At which strain along [1-100] under uniaxial stress does the volume per atom of CoCu5Sn6 (P-3m1) reach 18.97 Å³, within 0.01 Å³? PET-OMat-S calculations in UPET 0.3.1 answer this. Calculations are available only at the following settings: -2, -1, 0, +1 and +2 %.

The first run, at 0 %, gives 18.93 Å³.

It is known that stretching a crystal usually gives it more volume. As the value is too low, the search moves to +1 % and obtains 18.97 Å³. The value falls inside the tolerance around the target, 18.97 Å³, and the search ends.